Which of 13 point defects in crystals that contain oxygen has a change in volume per atom of -1.6 %, within 0.3 %? The change in volume per atom is calculated with r2SCANh in the unnamed code, one candidate at a time.

The following table lists the distance to the site's neighbours of the candidates. All values come from earlier calculations.

| candidate | crystal structure | defect | mean distance to neighbours (Å) |
|---|---|---|---|
| SiO2 | I-42d | 12.5% Li | 1.8579 |
| TaNO | C2/m | Pb-doped, cell of 48 atoms | 2.2599 |
| HfO2 | P2_1/c | Br-doped, cell of 24 atoms | 2.5502 |
| CrIn2TeO8 | Cmmm | F-doped, cell of 24 atoms | 2.0031 |
| SrTiO3 | I4/mcm | K-doped, cell of 40 atoms | 2.3340 |
| ZnAg2SiO4 | Pc | Hg-doped, cell of 32 atoms | 2.2161 |
| ScTaO4 | P2/c | 12.5% Ir | 1.9660 |
| BaTiO3 | P4mm | Ge-doped, cell of 30 atoms | 2.4091 |
| GeNi2O4 | spinel | H-doped, cell of 28 atoms | 1.5594 |
| Bi2SeO2 | I4/mmm | 25% Ga | 1.8949 |
| Ca2SnO4 | Pbam | Au-doped, cell of 28 atoms | 2.1429 |
| Sc2Ge2O7 | C2/m | Se-doped, cell of 33 atoms | 2.2051 |
| PbO2 | Pbcn | N-doped, cell of 24 atoms | 2.2160 |

In earlier results for point defects in crystals that contain oxygen, the distance to the site's neighbours and the change in volume per atom mostly rise together. A larger distance to the site's neighbours thus points to a larger change in volume per atom. This guides the choice.

For Se-doped Sc2Ge2O7, the first candidate, the change in volume per atom is 2.3 %.

Too high. The next candidate should have a smaller distance to the site's neighbours. Bi2SeO2 with 25% Ga, at 1.8949 Å, gives -1.7 %.

This meets the target of -1.6 %, so the search ends here.